The biaxial strain in the (110) plane that gives Al5In2As7 (I-4m2) a chosen strain normal to the plane

Task: find the biaxial strain in the (110) plane at which the strain normal to the plane of Al5In2As7 (I-4m2) reaches −3.0 %, within 0.3 %. Calculations with PBEsol in VASP answer this. At -3, -1.5, +1.5 and +3 % a run is possible, and at no other setting.

A first calculation at +1.5 % returns −1.6 %. Current value: too high. It is known that a crystal that is stretched in a plane usually gets thinner across it. Accordingly, +3 % comes next and gives −3.2 %. Close enough to −3.0 %. The search stops after two runs. Interpolation between the runs puts exactly −3.0 % at roughly +2.81 %.